For Si7SnC8 (P3m1), the biaxial strain in the (0001) plane required for a minimum direct gap of 2.54 eV within 0.02 eV is located by successive GFN1-xTB runs in tblite. Calculations are available only at the following settings: -2.4, -1.2, 0, +1.2 and +2.4 %.

Starting at 0 %, the calculation returns 2.74 eV.

The result is above the target. A single run does not indicate the direction, so -2.4 % is tested next, giving 2.54 eV.

This lies within the tolerance, and the search ends.